Among 11 crystals of space group R-3m, we look for one that reaches an entropy at 298 K of 37.00 J/(K·mol of atoms), within 0.90 J/(K·mol of atoms), calculating each candidate with PBEsol in VASP.

The table below lists the volume per atom of every candidate, taken from earlier calculations.

| candidate | volume per atom (Å³) |
|---|---|
| NaTlO2 | 13.5 |
| Ni3O2 | 10.8 |
| K4ZnP2 | 33.3 |
| Al2PN | 11.8 |
| Ti2NbB6 | 8.6 |
| Al2SbP | 19.3 |
| NaYO2 | 13.7 |
| K4BeP2 | 31.3 |
| RbYO2 | 16.7 |
| Ta2AlB6 | 8.9 |
| Lu2YB6 | 11.2 |

Earlier results for crystals of space group R-3m show that those with a larger volume per atom mostly have a higher entropy at 298 K, and this guides the choice of the next candidate.

The first candidate, RbYO2, gives 26.61 J/(K·mol of atoms). Since the value is too low, we choose K4BeP2, with a larger volume per atom of 31.3 Å³. The calculation gives 37.51 J/(K·mol of atoms). The crystal thus fulfils the condition, and the search ends after two runs.